## Identifying, among crystals that contain indium, a crystal with the required effective hole mass

Which of 11 crystals that contain indium attains an effective hole mass of 1.87 mₑ, within a tolerance of 0.07 mₑ? Candidates are calculated in turn, at the PBE level in VASP. For each candidate the band gap has been computed before, and the results are set out here.

<table>
<tr><th>candidate</th><th>band gap (eV)</th></tr>
<tr><td>Sc4AlInN6 (Pmmn)</td><td>0.9</td></tr>
<tr><td>YSc2Ga2InN6 (C2)</td><td>1.7</td></tr>
<tr><td>Ga4InN5 (R3m)</td><td>0.5</td></tr>
<tr><td>Al4InAs2P3 (R3m)</td><td>1.3</td></tr>
<tr><td>Li2In2SiGe3O12 (P1)</td><td>2.7</td></tr>
<tr><td>YScAlInN4 (Pmm2)</td><td>1.4</td></tr>
<tr><td>Al3InAs2P2 (Pmm2)</td><td>1.2</td></tr>
<tr><td>In2TeSe (Pmn2_1)</td><td>0.6</td></tr>
<tr><td>ScAl2InN4 (Pmm2)</td><td>1.2</td></tr>
<tr><td>YGaIn2O6 (R3)</td><td>2.0</td></tr>
<tr><td>Al4In3As6P (Cm)</td><td>0.8</td></tr>
</table>

Earlier results for crystals that contain indium show that those with a larger band gap mostly have a larger effective hole mass, and this guides the choice of candidate. For Al4In3As6P, the first crystal calculated, the effective hole mass is 0.14 mₑ. To raise the result, a candidate with a larger band gap is needed, and YGaIn2O6 (2.0 eV) is calculated next, giving 1.90 mₑ. This is the crystal that was sought, and the search ends after two runs.